Adjusting the pressure to reach a wanted lattice parameter c in GaSbTe2Se (R3m)

Exercise: find the pressure for which the lattice parameter c of GaSbTe2Se (R3m) equals 27.84 Å to within 0.04 Å. We use vdW-DF-C09, as implemented in SIESTA. Runs are possible only at the settings 0, 1, 2 and 4 GPa.

Start with a run at 2 GPa. This gives 28.21 Å.

The value so far is too high. We know that pressure usually shortens the lattice parameters. This tells us which side to search. The next setting is 4 GPa, and it gives 27.85 Å.

The result agrees with the target 27.84 Å within the tolerance. We stop after two runs.